At which strain along [001] under uniaxial stress does the maximum zone-centre phonon frequency without LO shift of SnO2 (rutile) reach 743.68 cm⁻¹, within 0.60 cm⁻¹? I answer this question with LDA calculations in CP2K 2026.2. For this question, I am limited to -3, -1.5, 0, +1.5 and +3 %.

The first run, at 0 %, gives 748.96 cm⁻¹.

That is too high, and a single run does not tell me which way to go, so I make a second run at +3 %. It gives 743.43 cm⁻¹.

That is close enough to the target of 743.68 cm⁻¹, and I stop after two runs.